Target density of states near the Fermi level among crystals that contain sulfur

Target: density of states near the Fermi level of 0.277 states/eV per atom (tolerance 0.020 states/eV per atom). Candidates: 13 crystals that contain sulfur. Method: PBEsol, SIESTA 5.4.2, one candidate per run. Earlier calculations give the following mean nearest-neighbour distance for each candidate.

\begin{tabular}{lr}
\hline
candidate & mean nearest-neighbour distance (Å) \\
\hline
KCu4S3 (P4/mmm) & 2.4357 \\
Ti3FeS6 (R-3) & 2.3127 \\
CoS (NiAs type) & 2.2833 \\
Ag2GePbS4 (C2/m) & 2.6548 \\
Cd2Hg2SO3 (P4/mmm) & 2.3256 \\
TiS (NiAs type) & 2.4532 \\
RuPbSO2 (P4/mmm) & 2.2182 \\
Zn3Te2S (I4/mmm) & 2.5908 \\
ZnPbSeS (P4/mmm) & 2.8140 \\
HfSnS4 (Cmmm) & 2.5088 \\
Cu3AsSe3S (R3m) & 2.3156 \\
CaYPS (P4/mmm) & 2.8053 \\
InAgTeS (R3m) & 2.7763 \\
\hline
\end{tabular}

Among crystals that contain sulfur, a larger mean nearest-neighbour distance has mostly gone with a lower density of states near the Fermi level in earlier results, and the search uses this.

1. The search starts with ZnPbSeS, which gives 0.193 states/eV per atom.
2. Below target. A candidate with a smaller mean nearest-neighbour distance is taken: CaYPS, mean nearest-neighbour distance = 2.8053 Å, giving 0.038 states/eV per atom.
3. With CaYPS, the search moved away from the target, showing that mean nearest-neighbour distance is not all that counts. Since the value is below the target, Zn3Te2S is chosen for its smaller mean nearest-neighbour distance (2.5908 Å). Result: 0.269 states/eV per atom.

Search complete: this crystal meets 0.277 states/eV per atom.